Among 14 films that contain germanium, a crystal with a work function of 4.583 eV, within 0.050 eV, is sought. The candidates are calculated individually with PBE in VASP. Previous calculations give the following mean nearest-neighbour distances for the candidates.

| candidate | crystal structure | film | mean nearest-neighbour distance (Å) |
|---|---|---|---|
| ZrHfGe2(100) | Pmmn | 7.9 Å | 2.73 |
| CoGe(100) | C2/m | 11.6 Å | 2.37 |
| Ni2PtGe3(010) | – | 10 Å, Pt at the surface | 2.40 |
| CrGeTe2(10-10) | P-3m1 | 14.4 Å | 2.83 |
| YTlGe(010) | Cmcm | 10.3 Å | 2.95 |
| TiSiGe(110) | F222 | 4.3 Å | 2.52 |
| Ru2SiGe(001) | P2_1 | 9.7 Å | 2.41 |
| Ta3Si5Ge(001) | C2 | 6.6 Å | 2.63 |
| PdW2Si2Ge(010) | – | 8 Å, Pd at the surface | 2.62 |
| ZrTiGe2(010) | Amm2 | 7.7 Å | 2.70 |
| Mn3Ge(0001) | P6_3/mmc | 4.2 Å | 2.48 |
| CoPdSiGe(110) | P4mm | 9.3 Å | 2.37 |
| ZrSiGe(010) | Fdd2 | 6.8 Å | 2.64 |
| TiPtGe2(010) | Pmc2_1 | 6.5 Å | 2.53 |

Among films that contain germanium, a larger mean nearest-neighbour distance has in earlier results mostly gone together with a smaller work function. The search makes use of this tendency.

CrGeTe2(10-10) is calculated first. Its work function is 4.310 eV.

The result is too low, so a crystal with a smaller mean nearest-neighbour distance is taken next: ZrHfGe2(100), with a mean nearest-neighbour distance of 2.73 Å. It gives 3.840 eV.

Against expectation, ZrHfGe2(100) gives a value further from the target. Mean nearest-neighbour distance evidently does not decide the outcome alone, and the search proceeds. Since the value falls short of the target, the next candidate has a smaller mean nearest-neighbour distance. This is Mn3Ge(0001) (2.48 Å), which yields 4.587 eV.

This is the crystal that was sought, and the search ends here.